This section searches for the pressure that gives TiAlW (P-6m2) a Fermi velocity of 5.496 ×10⁵ m/s, within 0.010 ×10⁵ m/s, using r2SCAN in the unnamed code. In this workflow the setting can take the values 0, 2.5, 5 and 7.5 GPa and nothing in between.

The first run, at 2.5 GPa, gives 5.386 ×10⁵ m/s. The result lies below the target. A second run at 5 GPa is needed to find the direction, and it gives 5.465 ×10⁵ m/s. Still short of the target after a step in the right direction, we go on to 7.5 GPa. The result is 5.535 ×10⁵ m/s. At this point the search has run out of settings to try. The results for 5 GPa and 7.5 GPa, which sit next to each other, lie on either side of 5.496 ×10⁵ m/s, but both fall outside the tolerance. We report 5 GPa as the closest, with 5.465 ×10⁵ m/s, and note that linear interpolation would place the target near 6.1 GPa.